Calculations with UPET, using PET-MAD-S 1.6, are performed candidate by candidate in order to find which of 13 crystals of space group R-3m has a bulk modulus of 160.8 GPa, within 7.0 GPa. Previous calculations provide the mean nearest-neighbour distance for all of the candidates. These values are given below.

\begin{tabular}{lr}
\hline
candidate & mean nearest-neighbour distance (Å) \\
\hline
K4PdPt & 3.271 \\
YScGa2N4 & 2.210 \\
GeSnS2 & 2.780 \\
Y4Te2Se & 3.000 \\
YScIn2N4 & 2.318 \\
Mg3ZnSe4 & 2.710 \\
Ta2GeC & 2.331 \\
YScAl2N4 & 2.168 \\
Ra2SrP2O8 & 1.793 \\
K4AsF & 2.875 \\
Zr2Hf2AsC3 & 2.353 \\
CuAu6 & 2.800 \\
Y4AlN5 & 2.358 \\
\hline
\end{tabular}

In earlier results for crystals of space group R-3m, the mean nearest-neighbour distances and bulk moduli have mostly moved in opposite directions, a larger mean nearest-neighbour distance usually meaning a lower bulk modulus. The selection follows this pattern.

First in line is YScIn2N4, with a calculated bulk modulus of 175.6 GPa. The next candidate, Y4AlN5, has a larger mean nearest-neighbour distance, namely 2.358 Å, since the last result was too high. Its value is 162.7 GPa. The result agrees with the target of 160.8 GPa to within the tolerance, so this crystal is the one required.